We look for the biaxial strain in the (110) plane that brings the minimum direct gap of AlB3N4 (P-4m2) to 3.182 eV within 0.020 eV, calculating with PBE in GPAW. Within this protocol, a run can be made at each of -3, -1.5, 0, +1.5 and +3 %, and at no setting outside this list.

We begin at 0 %, which yields 3.458 eV. The result exceeds the target. With only one run the direction is unclear, so -1.5 % is tried as a second point and gives 3.325 eV.

A straight line through the last two runs reaches the target at about -3.1 %. The nearest available setting is -3 %, which gives 3.184 eV. With this the target of 3.182 eV is met within the tolerance, and the search is complete.

The table below lists all runs described above, in the order in which they were carried out.

| strain (%) | minimum direct gap (eV) |
|---|---|
| 0 | 3.458 |
| -1.5 | 3.325 |
| -3 | 3.184 |